Which pressure gives SrCaZr2O6 (Imm2) the wanted volume per atom

I looked for the pressure at which the volume per atom of SrCaZr2O6 (Imm2) comes to 12.2 Å³, within 0.1 Å³, using LDA in ABINIT 10.8.3. Settings other than 0, 5, 10, 15 and 20 GPa cannot be run.

At 0 GPa, the first run gives 12.9 Å³. The value so far is too high. Since pressure lowers the volume per atom, the next run was 5 GPa, which gave 12.6 Å³. Drawing a straight line through the last two results puts the target near 11.7 GPa. I ran the nearest setting, 10 GPa, and got 12.3 Å³. That is close enough to 12.2 Å³, so no further runs are needed.